### The lattice parameter c of crystals with the wurtzite structure and a search for a set value

Goal: a lattice parameter c of 6.671 Å, within 0.070 Å, among 14 crystals with the wurtzite structure. Candidates are calculated singly with optB86b-vdW in VASP. Known values of the mean atomic mass for the candidates are listed here.

| candidate | mean atomic mass (u) |
|---|---|
| ZnS | 48.7 |
| CdSe | 95.7 |
| InAs | 94.9 |
| SiC | 20.0 |
| CdS | 72.2 |
| LiCl | 21.2 |
| SnC | 65.4 |
| GaAs | 72.3 |
| BeS | 20.5 |
| ZnO | 40.7 |
| AlAs | 51.0 |
| TaN | 97.5 |
| ZnTe | 96.5 |
| HgS | 116.3 |

Among crystals with the wurtzite structure, a higher mean atomic mass mostly goes with a larger lattice parameter c, as earlier results show. The search uses this to pick candidates.

The first candidate is SiC, with a lattice parameter c of 5.070 Å.

This is too low, so the next candidate has a higher mean atomic mass: ZnTe, at 96.5 u. It gives 7.123 Å.

The linear estimate from the last two results places the target near a mean atomic mass of 79.7 u. The closest candidate left is GaAs (72.3 u), which yields 6.636 Å.

This crystal is the one sought, and the search ends.